Among 14 crystals that contain aluminium, one with a Young's modulus within 8 GPa of 378 GPa is sought. Calculations are performed with PBE in the unnamed plane-wave code for a single candidate at a time.

The volume per atom of each candidate is known from earlier calculations and is listed below.

| candidate | structure | volume per atom (Å³) |
|---|---|---|
| Al3GaCo4 | Im-3m | 11.681 |
| Al2Ga2As3P | Fmm2 | 22.880 |
| AlGa2N3 | Imm2 | 11.384 |
| AlGa2In3As3P3 | P31c | 25.005 |
| Al2B2AsPN2 | P3m1 | 12.112 |
| AlGaInAs3 | Imm2 | 25.465 |
| Al2NiRu | P4/mmm | 12.903 |
| Zn2CrAl3S8 | R-3m | 18.239 |
| AlInSbP | Cm | 27.961 |
| Sc3Al2N5 | I4/mmm | 10.420 |
| Al4As2S3 | P-6m2 | 20.132 |
| AlFe3Co4 | Im-3m | 11.576 |
| AlGa3In4O12 | R3 | 11.246 |
| Al2Ga3BP6 | Cm | 19.089 |

Since earlier results for crystals that contain aluminium show a lower Young's modulus mostly where the volume per atom is larger, the candidates are chosen with this in view.

The search begins with AlInSbP, which gives 75 GPa.

As the result falls short of the target, the next candidate should have a smaller volume per atom. Sc3Al2N5, at 10.420 Å³, is chosen and yields 377 GPa.

This result matches the target within the tolerance, so the crystal is the one being looked for. The search required two runs.